This memo records a search among 12 crystals of space group R3m for an effective electron mass of 0.399 mₑ within 0.020 mₑ, calculating one candidate at a time with r2SCAN in the unnamed plane-wave code. Known band gaps of the candidates, from earlier calculations, are as follows.

```
candidate,band gap (eV)
Al3In2As2P3,1.243
MgBe3Te2S2,2.085
Ga3B2P5,0.843
YSc3AlN5,0.479
Na3SbSeS3,2.153
Rb2IBrO6,3.812
Tl3AsSe3,1.013
MgZn4Te5,1.828
ZnSiN2,1.157
Mg2Zn5Te6S,1.178
AlInP2,1.575
CaInAsSe,0.733
```

The choice of candidate follows a trend seen in earlier results for crystals of space group R3m. There, a larger band gap mostly comes with a larger effective electron mass.

1. The search starts with AlInP2, which gives 0.361 mₑ.
2. The last value is too low. Moving to a larger band gap, the next candidate is MgZn4Te5, with 1.828 eV. It gives 0.125 mₑ.
3. The rule of thumb fails for MgZn4Te5, whose result moved away from the target. The band gap is not the sole influence. Further candidates follow. To raise the value, a crystal with a larger band gap is taken: Na3SbSeS3, at 2.153 eV. Its result is 0.828 mₑ.
4. From a straight line through the two latest results, the target corresponds to a band gap of about 1.955 eV. The next candidate is MgBe3Te2S2, at 2.085 eV, with a result of 0.405 mₑ.

The target of 0.399 mₑ is met by this crystal, and the search stops here.